For Ga2SeS (P3m1), we search for the strain along [1-100] under uniaxial stress that gives a band gap of 0.74 eV within 0.01 eV, calculating each setting with LDA in CP2K 2026.2. Each crystal structure was first relaxed with PBE+D3(BJ), and the calculations started from these geometries. Keep in mind that calculations are available only at -1, 0, +1 and +2 %, so the answer has to be one of these settings.

Starting at +2 %, we find 0.66 eV. A value that is too low at an extreme setting leaves only one direction open. Accordingly, 0 % was examined next, and it gave 0.82 eV. Fitting a straight line to the last two results suggests +1.0 %. Rounding to the nearest available setting, we run +1 % and get 0.74 eV. That is within the tolerance, which ends the search after three runs.